**Density as a selection criterion for crystals that contain iron**

The aim is to identify which of 15 crystals that contain iron has a density of 9.0 g/cm³, within 0.2 g/cm³. The density is calculated for one candidate at a time, using PBEsol in Quantum ESPRESSO.

Each candidate is listed below together with its mean atomic mass, which is already known.

```
candidate      structure  mean atomic mass (u)
CrFe3               R-3m                 54.88
FeCo7              P-6m2                 58.55
FeNiB               Ima2                 41.78
NaFeO2              C2/m                 27.71
TaFeSb      half-Heusler                119.52
Ba2MnFeO6         P4/mmm                 48.14
MnFeCo3Ni3         P-4m2                 57.96
FeTe                Cmcm                 91.72
MnFeNi9Pt           Amm2                 69.51
MnFeCo3Ni3          R-3m                 57.96
Mn3Fe4Co            C2/m                 55.89
FeB4                Pnnm                 19.82
CaFe4O8             R-3m                 30.11
FeCuRh4S8          F-43m                 56.25
FeNiMo              P3m1                 70.16
```

Earlier results for crystals that contain iron show that those with a higher mean atomic mass mostly have a higher density. This relation is used to guide the choice of candidates.

Starting with MnFeNi9Pt, the result obtained is 10.4 g/cm³. The value lies above the target. The search therefore moves to CrFe3, whose mean atomic mass of 54.88 u is lower, and obtains 8.4 g/cm³. The straight line through the two latest results reaches the target at a mean atomic mass near 59.27 u. FeCo7, whose mean atomic mass of 58.55 u is the closest among those left, gives 9.3 g/cm³. Since the result exceeds the target, the next candidate should have a lower mean atomic mass. Mn3Fe4Co, at 55.89 u, is selected and yields 8.6 g/cm³. Being below the target, this result points to a crystal with a higher mean atomic mass. MnFeCo3Ni3 (P-4m2), whose mean atomic mass is 57.96 u, gives 9.0 g/cm³. This is the crystal that was sought, and the search concludes here.